For Fe3Pt2Re3 (Amm2), we look for the strain along [001] under uniaxial stress that brings the mean nearest-neighbour distance to 2.5538 Å, allowing a deviation of 0.0010 Å, and we do so by running PET-OMat-S calculations in UPET 0.3.1. In answering this, we are restricted to the settings at which a run can be made, namely -4.5, -3, -1.5 and 0 %.

The search opens with a run at 0 %, which gives 2.5711 Å.

To correct a value that is too high, we use the fact that stretching a crystal usually moves its atoms apart. It points to -1.5 % as the next setting, for which we find 2.5617 Å.

A linear estimate from the last two runs places the target near -2.8 %. The nearest setting we can use is -3 %, and there the calculation gives 2.5532 Å.

The result therefore lies close enough to the target of 2.5538 Å, and we stop after three runs.

For reference, the runs discussed above are gathered in the following table in the order in which they were made.

| strain (%) | mean nearest-neighbour distance (Å) |
|---|---|
| 0 | 2.5711 |
| -1.5 | 2.5617 |
| -3 | 2.5532 |